## Finding the pressure at which BeSO4 (I-4) reaches a target density

The aim was to find the pressure that brings the density of BeSO4 (I-4) to 2.999 g/cm³, within a tolerance of 0.040 g/cm³, on the basis of PBEsol calculations carried out in Quantum ESPRESSO. Runs can be carried out only at 0, 4, 8, 12 and 16 GPa, with no intermediate settings.

The first run, at 0 GPa, gives 2.466 g/cm³. It is known that pressure raises the density. As the value reached so far is too low, the search moves to the side this points to, where 4 GPa gives 2.757 g/cm³. A straight line through the last two runs reaches the target at about 7.3 GPa. The nearest available setting is 8 GPa, which gives 2.982 g/cm³. With this result inside the tolerance, the search stops, having taken three runs in total.

The table below lists all of the runs described above, in the order in which they were carried out.

\begin{tabular}{lr}
\hline
pressure (GPa) & density (g/cm³) \\
\hline
0 & 2.466 \\
4 & 2.757 \\
8 & 2.982 \\
\hline
\end{tabular}